Selecting from gold-doped crystals by substitution energy

Target substitution energy 0.93 eV, tolerance 0.20 eV, among 13 gold-doped crystals. Calculations one candidate at a time, PET-OMat-S+D3(BJ) in UPET 0.3.1.

Distance to the site's neighbours of each candidate, from earlier calculations:

| candidate | crystal structure | defect | mean distance to neighbours (Å) |
|---|---|---|---|
| Cd2SeS | P3m1 | Au-doped, cell of 36 atoms | 2.55 |
| Ti5Pd3Si8 | Pm | Au-doped, cell of 32 atoms | 2.65 |
| SiC | zinc blende | Au-doped, cell of 54 atoms | 2.09 |
| CdHgSeS | R3m | Au-doped, cell of 28 atoms | 2.54 |
| Zn2GeSnO6 | R3 | Au-doped, cell of 40 atoms | 2.15 |
| InCdAgSe3 | Cm | Au-doped, cell of 36 atoms | 2.62 |
| MgZnGeO4 | Imma | Au-doped, cell of 28 atoms | 2.27 |
| Rb2MnS2 | Ibam | Au-doped, cell of 30 atoms | 2.75 |
| TiPtGe | half-Heusler | Au-doped, cell of 24 atoms | 2.61 |
| MgCl2 | CdI2 type | Au-doped, cell of 27 atoms | 2.63 |
| ZnO | zinc blende | Au-doped, cell of 32 atoms | 2.29 |
| Zn2Sn2SbAs3 | C2 | Au-doped, cell of 32 atoms | 2.55 |
| ScZnInO4 | R3m | Au-doped, cell of 28 atoms | 2.25 |

Earlier results for gold-doped crystals show that a larger distance to the site's neighbours mostly goes with a lower substitution energy. This guides the choice of the next candidate.

Starting with Au-doped Cd2SeS, the substitution energy comes out as 1.96 eV.

Since the value is above the target, Au-doped MgCl2 follows, with its larger distance to the site's neighbours of 2.63 Å. It gives 5.74 eV.

The value for Au-doped MgCl2 went the wrong way. The distance to the site's neighbours is evidently not the only factor. A larger distance to the site's neighbours should lower the result. Candidate Au-doped Rb2MnS2 (2.75 Å) gives 0.89 eV.

The target was 0.93 eV, and this crystal meets it. Search stopped after three runs.